Among 13 films that contain nickel, the aim is one with a density of states near the Fermi level of 0.42 states/eV per atom, within 0.05 states/eV per atom. Candidates are calculated one after another with PBEsol in VASP 6.6.1. The mean nearest-neighbour distance for each candidate, from earlier calculations:

| candidate | crystal structure | film | mean nearest-neighbour distance (Å) |
|---|---|---|---|
| Al2CoNi(001) | P2_1 | 13.7 Å | 2.37 |
| NiAuSn(001) | – | 12 Å, Sn at the surface | 2.65 |
| CoNiRu(11-20) | P3m1 | 3.8 Å | 2.35 |
| KNi2Sb2P2(100) | Immm | 6.3 Å | 2.39 |
| Ni4Pd(001) | C2/m | 10.6 Å | 2.43 |
| TiTaNi2Si4(001) | – | 10 Å, Ta at the surface | 2.35 |
| NiPdSi2(010) | Pmn2_1 | 10.7 Å | 2.33 |
| NiAgAu(0001) | – | 14 Å, Ni at the surface | 2.70 |
| CoNi2RuSi8(100) | – | 8 Å, Ru at the surface | 2.30 |
| CoNiSi2(001) | P2_1 | 13.3 Å | 2.30 |
| ZnNiS4(010) | P2_1/c | 11.4 Å | 2.17 |
| Ni2Cu(0001) | – | 12 Å, Cu at the surface | 2.44 |
| TiNbNi2Si4(100) | – | 8 Å, Nb at the surface | 2.38 |

The choice of candidates rests on earlier results for films that contain nickel: those with a larger mean nearest-neighbour distance mostly have a higher density of states near the Fermi level.

First candidate: NiAgAu(0001), giving 1.30 states/eV per atom. The value is too high, so a smaller mean nearest-neighbour distance is needed. Ni2Cu(0001), at 2.44 Å, gives 1.42 states/eV per atom. Against the rule of thumb, Ni2Cu(0001) moved the value away from the target. The mean nearest-neighbour distance evidently does not decide alone. I continued from there. Since the value is too high, the next choice is CoNi2RuSi8(100), whose mean nearest-neighbour distance is smaller at 2.30 Å. The result is 0.45 states/eV per atom. This crystal is the one being sought, so the search ends after three runs.